This search looks for a minimum direct gap of 2.7 eV, within 0.2 eV, among 10 crystals that contain silicon. Each candidate is calculated in turn with r2SCAN in VASP. We used structures relaxed previously with PBEsol. The mean atomic mass is already known for every candidate, as listed below.

```
candidate	mean atomic mass (u)
SnSiO4 (P-42_1m)	35.13
Hf2SiPbO8 (P3m1)	60.02
NiSi3P4 (I-42m)	33.36
SiGeO4 (P2_1)	27.45
Si3Sn (P3m1)	50.74
SiSe2 (C2)	62.01
Ti2SiO6 (C2)	24.42
Si3C3N8 (P-6)	16.60
TiSi3O8 (C2)	21.68
Li2SiSnCO7 (P2_1/m)	23.72
```

Among crystals that contain silicon, those with a higher mean atomic mass mostly have a smaller minimum direct gap, according to earlier results. The search uses this trend.

The search begins with SiSe2. Its minimum direct gap is 2.0 eV. The result is too low. We therefore pick a crystal with a lower mean atomic mass: Si3Sn, at 50.74 u. It gives 0.4 eV. Against the rule of thumb, Si3Sn increases the distance to the target. The mean atomic mass is thus not all that counts. Since the value is below the target, we try SiGeO4, with a lower mean atomic mass of 27.45 u. This gives 4.9 eV. The last two results define a straight line. It meets the target at a mean atomic mass of roughly 38.84 u. We take SnSiO4 (35.13 u), the nearest candidate left, and obtain 2.7 eV. SnSiO4 meets the target with 2.7 eV. The search took four runs.